Finding the biaxial strain in the (100) plane at which AlIn2N3 (Cmc2_1) has a desired volume per atom

Calculations with PBEsol in Quantum ESPRESSO were used to locate the biaxial strain in the (100) plane at which the volume per atom of AlIn2N3 (Cmc2_1) came to 13.694 Å³, within 0.020 Å³. Only the settings 0, +0.75, +1.5 and +2.25 % were available for the calculations.

The search began at +2.25 %, which gave 13.955 Å³. It is known that stretching a crystal usually gives it more volume. As the current value was too high, +0.75 % was tried next and yielded 13.691 Å³. This value fell within the tolerance, so the search was concluded after two runs.